## Finding the pressure that gives TiNiSi4 (Amm2) the volume per atom we want

For TiNiSi4 (Amm2), we look for the pressure that brings the volume per atom to 12.856 Å³, within 0.070 Å³. Each run uses PBE in VASP. Here the calculations cover 0, 2, 4 and 8 GPa and no other settings.

Running first at 0 GPa, we get 13.530 Å³. Right now we are too high. Here the physics helps: pressure lowers the volume per atom. That points us to 2 GPa, which gives 13.299 Å³. A straight line through the last two runs hits the target at about 5.8 GPa. The nearest setting we can use is 4 GPa, and it gives 13.089 Å³. We take a linear estimate through the last two runs: about 6.2 GPa. The nearest available setting, 8 GPa, gives 12.723 Å³. The results for the neighbouring settings 4 GPa and 8 GPa straddle 12.856 Å³, but neither comes within the tolerance. 8 GPa is the closer of the two and gives 12.723 Å³. Joining the two results with a straight line, we reach 12.856 Å³ at about 6.5 GPa.